The question was which of 12 crystals that contain silver has a mean nearest-neighbour distance of 2.52 Å, within 0.02 Å. The mean nearest-neighbour distance was calculated with HSE06 in VASP 6.6.1, for one candidate at a time.

The following table lists the mean atomic mass of each candidate, as already known:

| candidate | mean atomic mass (u) |
|---|---|
| BeAg2SiS4 (P1) | 47.63 |
| InTlAg2S4 (I-4) | 82.90 |
| Zn2GaAgS4 (I-4) | 54.57 |
| CdAg2GeS4 (Pmn2_1) | 66.13 |
| GaAgHg2Se2S2 (Fmm2) | 100.10 |
| GaInCd4Ag2Se8 (Amm2) | 92.61 |
| ZnAgSbO4 (I-4) | 51.29 |
| CdAg2GeTe4 (I-42m) | 113.90 |
| AlAgO2 (R-3m) | 41.71 |
| MgCuAgSiS4 (I-4) | 44.01 |
| AlAgO2 (I-42d) | 41.71 |
| YAgO2 (P6_3/mmc) | 57.19 |

In the search, use was made of earlier results for crystals that contain silver, which show that a larger mean nearest-neighbour distance is mostly found together with a higher mean atomic mass.

The first calculation was done for GaInCd4Ag2Se8 and gave a mean nearest-neighbour distance of 2.56 Å. To bring the result down, InTlAg2S4 was taken next, as its mean atomic mass of 82.90 u is lower. It gave 2.51 Å. The tolerance is met, so this is the crystal that was being looked for.